This record follows a search for the strain along [010] under uniaxial stress that brings the minimum direct gap of Si5GeN8 (Pm) to 5.55 eV, within 0.01 eV. All runs used HSE06@PBE in GPAW 26.7.0. The structures used here are not relaxed with the same method. They were relaxed earlier with PBE. Calculations are available only at the following settings: -1, 0, +1 and +2 %.

We start at -1 %, which gives 5.66 eV. With the first run at the edge of the range and its value too high, there is just one direction left. We continue with 0 % and obtain 5.62 eV.

From a linear estimate based on the last two runs, the target should lie at about +1.8 %. Running at +2 %, the closest available setting, gives 5.44 eV. A straight line through the last two runs reaches the target at about +0.8 %. The nearest setting available is +1 %, which gives 5.55 eV. That is close enough to the target of 5.55 eV, and the search ends after four runs.